Adjusting the biaxial strain in the (0001) plane to set the maximum zone-centre phonon frequency without LO shift of Ge (P6_3/mmc)

For Ge (P6_3/mmc), the question is which biaxial strain in the (0001) plane brings the maximum zone-centre phonon frequency without LO shift to 301.73 cm⁻¹, within 0.90 cm⁻¹. Runs with PET-MAD-S 1.6 in UPET settle it. Calculations are available only at the following settings: -2.4, -1.2, 0, +1.2 and +2.4 %.

We begin at 0 % and obtain 290.03 cm⁻¹. The result falls short of the target. One run cannot show the direction, so we try −2.4 % as well and obtain 301.48 cm⁻¹. The result meets the target of 301.73 cm⁻¹ within the tolerance, which ends the search after two runs.